Reaching a set volume per atom in Ti2Nb3Mo3 (Pmm2) by varying the biaxial strain in the (010) plane

Which biaxial strain in the (010) plane puts the volume per atom of Ti2Nb3Mo3 (Pmm2) at 16.46 Å³, within 0.02 Å³? Calculations with r2SCAN in VASP settle it. Runs are only available at -1.2, 0, +1.2 and +2.4 %.

At 0 % the result is 16.64 Å³.

Stretching a crystal usually gives it more volume. With the current value too high, that points to -1.2 %, and the run there gives 16.47 Å³.

Close enough to 16.46 Å³, so that ends the search after two runs.